## Setting the biaxial strain in the (110) plane to reach a chosen volume per atom in SrCl2 (fluorite)

This section looks at the volume per atom of SrCl2 (fluorite). We look for the biaxial strain in the (110) plane where it equals 28.352 Å³, within 0.030 Å³. All runs use PET-MAD-S 1.6 in UPET. Only the following settings are possible for the runs: -1, -0.5, 0, +0.5 and +1 %.

The first run is at 0 %. It gives 28.442 Å³. The value so far is too high. We know that stretching a crystal usually gives it more volume. So the next run used -0.5 %. It gave 28.303 Å³. The search ends without a match. The target is 28.352 Å³. The results for -0.5 % and 0 % lie on either side of it, but neither is close enough. The best is -0.5 %, which gave 28.303 Å³. Linear interpolation puts the target at about -0.32 %.